We look for the share of Cs replaced by K that gives CsAu (CsCl type) a band gap of 0.177 eV, within 0.060 eV, using r2SCAN calculations in GPAW 26.7.0. For this exercise, the available settings are limited to 0, 25, 50 and 100 %.

The search begins at 0 %, which gives 1.271 eV.

Since the starting setting was an extreme one and its result came out too high, the search can only move in one direction. Trying 50 % gives 0.206 eV. The target of 0.177 eV is now met within the tolerance, and the search is complete.